### Searching crystals that contain aluminium for a chosen minimum direct gap

Which of 9 crystals that contain aluminium has a minimum direct gap of 1.4 eV, within 0.1 eV? The minimum direct gap is calculated with mBEEF in VASP, one candidate at a time. The crystal structures were relaxed beforehand with r2SCAN.

For every candidate, the mean atomic mass is already known:

```
candidate      structure  mean atomic mass (u)
Al2In3N5           I-4m2                 46.85
AlGaCu2Te2Se2         C2                 79.62
Al2In3As5          I-4m2                 77.30
Al2In2SbAs3         Amm2                 78.77
Al2In2As3P          Amm2                 67.42
Sc2AlInN4             Cm                 35.97
Al2In3Sb5          I-4m2                100.72
Al2In3P5           I-4m2                 55.33
AlGaCu2Se2S2          C2                 55.73
```

For crystals that contain aluminium, the mean atomic mass and the minimum direct gap tend to move in opposite directions. Earlier results show that a higher mean atomic mass mostly means a smaller minimum direct gap. The search follows that hint. We start with Al2In3P5. The calculation gives 1.8 eV. The result is too high. The next pick is Al2In2As3P, with a higher mean atomic mass of 67.42 u. It returns 1.4 eV. The result falls within the tolerance. This is the crystal the search set out to find.